Search over 13 crystals that contain hafnium for a band gap of 4.035 eV, within 0.200 eV. Method: SCAN. Program: VASP. One candidate per run. The crystal structures come from an earlier relaxation with PBEsol. For every candidate, the mean atomic mass is already known. It is listed below.

| candidate | mean atomic mass (u) |
|---|---|
| HfTa3Si4 (Pmmn) | 104 |
| HfSnO4 (Cmmm) | 60 |
| BaSrZrHfO6 (F-43m) | 59 |
| HfNiSi2 (Pmm2) | 73 |
| HfSi2GeO8 (I-4m2) | 36 |
| Zr3HfSe8 (P1) | 90 |
| Hf2SiGeO8 (Pm) | 49 |
| HfNb4C2N3 (R3m) | 62 |
| Zr2HfO6 (P-3m1) | 51 |
| HfTaSi2 (Pmmm) | 104 |
| La2HfCoO6 (P4/mmm) | 61 |
| Sc3HfN4 (Pm-3m) | 46 |
| HfTi2O6 (C2) | 41 |

For crystals that contain hafnium, earlier results indicate that the band gap is mostly smaller where the mean atomic mass is higher. The search uses this to decide which candidate to try.

Starting with HfTa3Si4 gives a band gap of 0.000 eV. This is too low. The next candidate is Zr2HfO6, whose mean atomic mass is lower, at 51 u. It gives 3.968 eV. This is the crystal searched for. The search ends.